Target volume per atom of TaVCN (Pmm2) and the corresponding strain along [100] under uniaxial stress

The task is to find the strain along [100] under uniaxial stress at which the volume per atom of TaVCN (Pmm2) reaches 10.10 Å³, to within 0.01 Å³. Calculations with PBE in the unnamed code are used to answer it. For this study, calculations are possible at -1.5, -0.75, 0, +0.75 and +1.5 % and at no other setting.

The first run, at 0 %, gives 10.14 Å³.

Because stretching a crystal usually gives it more volume, a value that is too high points towards −0.75 %. That setting is run next and yields 10.10 Å³.

The result is within tolerance of the target of 10.10 Å³, and the search closes here.